Using GPAW with PBEsol, I looked for the biaxial strain in the (001) plane at which the maximum zone-centre phonon frequency without LO shift of FeP2 (Pnnm) came to 478.77 cm⁻¹, allowing a deviation of 3.00 cm⁻¹. The calculations could only be run at 0, +1.5, +3 and +4.5 %.

I started at 0 %, which gave 499.97 cm⁻¹. The result from the first run, made at an end setting, was too high. Because no setting existed past that end, the search could only continue in one direction, and +1.5 % gave 478.28 cm⁻¹. Since that was close enough to 478.77 cm⁻¹, no further runs were needed. Between the runs, an interpolation put the exact value of 478.77 cm⁻¹ at around +1.47 %.